I look among 9 crystals of space group Pmm2 for one with a mean nearest-neighbour distance of 2.54 Å, within 0.03 Å. Each candidate is calculated separately with PBE in the unnamed plane-wave code.

For each candidate I already have the mean atomic mass, shown in the table below.

```
candidate	mean atomic mass (u)
Zr3HfSe8	90.33
Ca2ZrTiO6	31.52
ZnCoPdPt	106.45
In2CuAg4Au	115.20
BaSrTi2O6	41.67
HfTaAl4Co6	68.41
Mg3BiAs	71.36
NaLiSb2Se4	73.67
Mg2CdHgSe4	84.69
```

Earlier results for crystals of space group Pmm2 show that those with a higher mean atomic mass mostly have a larger mean nearest-neighbour distance. I use this to choose the next candidate. I begin the search with NaLiSb2Se4 and obtain 2.78 Å. This is too high, so I take a crystal with a lower mean atomic mass next: BaSrTi2O6, whose mean atomic mass is 41.67 u. It gives 2.07 Å. From a linear estimate through the last two results, I expect the target near a mean atomic mass of 62.85 u. The closest remaining candidate is HfTaAl4Co6, at 68.41 u. It yields 2.54 Å. This is the crystal I was looking for, so the search ends after three runs.